Which biaxial strain in the (100) plane gives Ba2HfTiO6 (P4/mmm) the volume per atom I want

Goal: a volume per atom of 13.833 Å³ for Ba2HfTiO6 (P4/mmm), within 0.020 Å³, by adjusting the biaxial strain in the (100) plane. Calculations: r2SCAN, the unnamed code. The only settings available for runs are 0, +0.75, +1.5 and +2.25 %.

First run: 0 %, result 13.694 Å³. The result so far is too low. Since stretching a crystal usually gives it more volume, I moved to +0.75 %, which gives 13.840 Å³. This meets the target of 13.833 Å³ within the tolerance, and I stopped after two runs. For exactly 13.833 Å³, interpolation between the runs gives about +0.714 %.